The aim is to identify which of 13 crystals of space group R-3m has a maximum zone-centre phonon frequency without LO shift of 590.97 cm⁻¹, within 20.00 cm⁻¹. The maximum zone-centre phonon frequency without LO shift is calculated for one candidate at a time with PET-OMat-S in UPET 0.3.1.

Values of volume per atom from earlier calculations are given for all candidates in the following table.

<table>
<tr><th>candidate</th><th>volume per atom (Å³)</th></tr>
<tr><td>Cu2SbBr</td><td>19.87</td></tr>
<tr><td>NaCrS2</td><td>18.08</td></tr>
<tr><td>NbMn</td><td>14.96</td></tr>
<tr><td>Nb3CrN4</td><td>10.43</td></tr>
<tr><td>In2Co3Te2</td><td>19.18</td></tr>
<tr><td>Na3Ag3As2</td><td>23.91</td></tr>
<tr><td>Ca2PBr</td><td>27.54</td></tr>
<tr><td>MgTi</td><td>19.13</td></tr>
<tr><td>CoNi4Si10</td><td>13.16</td></tr>
<tr><td>Zr5Al2C3</td><td>16.57</td></tr>
<tr><td>LuNbC2</td><td>12.73</td></tr>
<tr><td>Al2CO</td><td>10.15</td></tr>
<tr><td>Fe2SbBr</td><td>20.34</td></tr>
</table>

Earlier results for crystals of space group R-3m show that those with a larger volume per atom mostly have a lower maximum zone-centre phonon frequency without LO shift. This is used to guide the choice of candidates. The search begins with Ca2PBr, giving 255.62 cm⁻¹. As the last result is too low, NaCrS2, with a smaller volume per atom (18.08 Å³), was calculated next and gave 310.44 cm⁻¹. Being below the target, the result points to a smaller volume per atom. For Nb3CrN4 (volume per atom 10.43 Å³), the calculation gave 579.21 cm⁻¹. The result lies within the tolerance, and the crystal is taken as the one that was looked for.